### Picking a crystal by effective electron mass among crystals that contain indium

Here's a search through 15 crystals that contain indium for an effective electron mass of 0.239 mₑ (tolerance 0.030 mₑ). Each effective electron mass is a PBEsol calculation in CP2K 2026.2, done one candidate at a time. For the geometries, I used structures that had already been relaxed with r2SCAN, a different method. These are the minimum direct gap values from earlier calculations, one per candidate:

```
candidate    structure  minimum direct gap (eV)
Sc3In2N5           R3m                    0.997
AlGa2InO6           R3                    2.760
In4Te5O             Cm                    0.591
TaInPb2O6         I4/m                    2.274
InAsO4          P3_121                    2.458
In2O3             C2/m                    0.802
AlGa4InP6         P3m1                    0.923
AlGaIn3P5          R3m                    0.707
Sr2TaInO6         I4/m                    4.113
ScIn5N6             R3                    0.539
Al2In3As3P2        R3m                    0.554
ScInB2S6           R-3                    1.536
Al2In3As3P2         Cm                    0.755
YTaNbInO8           P2                    3.406
ScAlIn2O6           R3                    2.491
```

What helps here is that, in earlier results for crystals that contain indium, a larger minimum direct gap has mostly come with a larger effective electron mass. So the minimum direct gap can guide which one to check.

TaInPb2O6 comes first, at 0.287 mₑ. That's too high, so next is a crystal with a smaller minimum direct gap: ScInB2S6, at 1.536 eV. It gives 0.781 mₑ. ScInB2S6 went in the opposite direction to what the minimum direct gap suggested, so the minimum direct gap is only a rough guide. Since the result is above the target, I picked a crystal with a smaller minimum direct gap, ScIn5N6 with 0.539 eV, and got 0.090 mₑ. Drawing a straight line through the previous two points, the target should be near a minimum direct gap of 0.754 eV. The nearest remaining candidate is Al2In3As3P2 (Cm), at 0.755 eV, which gives 0.060 mₑ. Al2In3As3P2 (Cm) went in the opposite direction to what the minimum direct gap suggested, so the minimum direct gap is only a rough guide. Since the result is below the target, I picked a crystal with a larger minimum direct gap, AlGa4InP6 with 0.923 eV, and got 0.171 mₑ. That's below the target. Next is Sc3In2N5, whose minimum direct gap is larger at 0.997 eV, and it gives 0.212 mₑ. This one meets the target of 0.239 mₑ, so the search ends here after six runs.